Finding the strain along [11-20] under uniaxial stress that gives WS2 (P6_3/mmc) its target density

We want the strain along [11-20] under uniaxial stress at which the density of WS2 (P6_3/mmc) comes to 7.597 g/cm³, give or take 0.010 g/cm³, and we are finding it with MACE-MPA-0+D3(BJ) in MACE 0.3.16. We can carry out the calculations at -2.4, -1.2, 0, +1.2 and +2.4 %, and at no other settings.

At -2.4 %, the starting point, the result is 7.757 g/cm³.

So far the result is too high. Since stretching a crystal usually lowers its density, we moved to -1.2 % next, and that gave 7.705 g/cm³.

From the last two points, a straight line hits the target at roughly +1.3 %. The closest setting on offer is +1.2 %, with a result of 7.603 g/cm³.

That result falls inside the tolerance, which completes the search.